## Finding a crystal with a given ionisation energy among films that contain sodium

Task: find which of 10 films that contain sodium had an ionisation energy of 7.024 eV, within 0.100 eV. The ionisation energy was calculated with r2SCAN in VASP 6.6.1, one candidate at a time. Known from previous calculations, the band gap of the candidates was as follows.

```
candidate        crystal structure    film  band gap (eV)
Na2PtC2(11-20)               P-3m1   4.5 Å            0.9
NaSbO3(11-20)                  R-3   5.3 Å            2.9
NaInSe2(11-20)                R-3m   4.0 Å            2.7
NaCNO(11-20)                   R3m   6.9 Å            5.2
Na2S(111)             antifluorite  11.3 Å            3.0
Na3In2CoO6(010)               C2/m   4.7 Å            0.8
NaCl(001)                rock salt  14.0 Å            6.0
NaYbS2(11-20)                 R-3m   7.7 Å            3.0
NaZnSb(100)                 P4/nmm   8.8 Å            0.4
NaHS(110)                   P2_1/m   8.7 Å            3.9
```

Previous results for films that contain sodium had shown that the ionisation energy was mostly higher where the band gap was larger. This was used to pick candidates. The search began with NaCNO(11-20). Result: 6.514 eV. Since the value was too low, the next candidate needed a larger band gap. NaCl(001), at 6.0 eV, was run and gave 7.053 eV. That matched the target of 7.024 eV within the tolerance, and the search among crystals stopped here.